Strain along [110] under uniaxial stress required for a given volume per atom of AlP (zinc blende)

Target: volume per atom of AlP (zinc blende) equal to 21.707 Å³ ± 0.020 Å³, varying the strain along [110] under uniaxial stress. Method: GFN1-xTB, run in tblite. The set of permitted settings is restricted to -1, 0, +1 and +2 %.

At -1 % the calculation yields 21.384 Å³. Present result: too low. Relevant relation: stretching a crystal usually gives it more volume. Next setting: 0 %. Result at 0 %: 21.491 Å³. A straight line through the two most recent runs puts the target at roughly +2.0 %. The next run uses +2 %, the closest possible setting, and yields 21.702 Å³. The deviation from 21.707 Å³ is within the tolerance. The search is complete after three runs.